Here we search for the pressure at which the lattice parameter a of Fe2Ni (I4/mmm) equals 2.488 Å to within 0.001 Å, using PBE in GPAW. The settings we can compute are limited to 0, 1.5, 3 and 4.5 GPa.

To begin with, we calculate at 0 GPa and get 2.498 Å. With the value too high at this point, the physics helps: pressure usually shortens the lattice parameters. Following that, the next setting is 1.5 GPa, which gave 2.488 Å. This is close enough to the target of 2.488 Å, and the search ends after two runs.